Selection of a crystal with a chosen volume per atom from crystals that contain calcium

Candidates from a set of 12 crystals that contain calcium are calculated in turn, with PET-MAD-S 1.6 in UPET, until one has a volume per atom within 0.50 Å³ of 12.91 Å³. The mean atomic mass of each candidate is already known and is listed below.

\begin{tabular}{lrr}
\hline
candidate & structure & mean atomic mass (u) \\
\hline
CaCd3Si & P4/nmm & 81.08 \\
BaCa2F6 & Immm & 36.83 \\
CaSO4 & Cmcm & 22.69 \\
CaCl2 & fluorite & 36.99 \\
Ca3SbN & Pm-3m & 51.20 \\
SrCaCd4Bi4 & P2/m & 141.33 \\
Ca2ZrHfO6 & Fm-3m & 44.59 \\
Ca4BiPO & I4mm & 59.47 \\
CaBe2N2 & P-3m1 & 17.22 \\
CaMgHN & I-4m2 & 19.85 \\
Ca2Si3Pb3 & P-4m2 & 98.25 \\
Ca3Zr3In2N2 & P-4m2 & 65.16 \\
\hline
\end{tabular}

The choice is guided by earlier results for crystals that contain calcium. In these, a higher mean atomic mass mostly accompanies a larger volume per atom.

The first candidate is BaCa2F6. Its volume per atom comes out as 15.49 Å³. A value above the target calls for a lower mean atomic mass. The choice is CaSO4, whose mean atomic mass is 22.69 u, and its result is 12.69 Å³. This crystal is the one sought, and the search ends.